Among 13 films that contain chlorine, I looked for one with an ionisation energy of 6.4 eV, within 0.1 eV, calculating the ionisation energy with LDA in CP2K for one candidate at a time.

The following table gives the band gap of the candidates, taken from earlier calculations.

| candidate | crystal structure | film | band gap (eV) |
|---|---|---|---|
| CdBiS2Cl(001) | Pnma | 6.3 Å | 0.984 |
| KSClO3(001) | – | 7 Å, S at the surface | 2.180 |
| K3S2Cl3O7(010) | – | 8 Å, S at the surface | 3.342 |
| CaCl2(110) | fluorite | 9.4 Å | 4.401 |
| NaAsClF5(001) | – | 8 Å, Cl at the surface | 3.471 |
| CuCl(11-20) | wurtzite | 3.7 Å | 1.778 |
| K3Se2Cl3O7(010) | – | 8 Å, Se at the surface | 2.318 |
| CsICl2(11-20) | R-3m | 9.0 Å | 1.789 |
| KCl(001) | rock salt | 18.7 Å | 5.041 |
| KClO3(010) | – | 8 Å, O at the surface | 4.825 |
| KClO4(001) | – | 7 Å, O at the surface | 5.425 |
| CdCl2(001) | Pnnm | 9.7 Å | 2.319 |
| Ca3Cl2F4(111) | – | 9 Å, Cl at the surface | 5.541 |

In earlier results for films that contain chlorine, the band gaps and ionisation energies mostly rise together, a larger band gap going with a higher ionisation energy. I used this when choosing among the candidates.

The search began with CdBiS2Cl(001), which gave 5.6 eV. The result being too low, the next candidate was KSClO3(001), which has a larger band gap (2.180 eV). It gave 5.9 eV. From a linear estimate through the last two results, a band gap of about 4.173 eV would be needed. The nearest candidate left was CaCl2(110), at 4.401 eV, giving 6.4 eV. That result identifies the crystal I was looking for, and no further candidates were examined.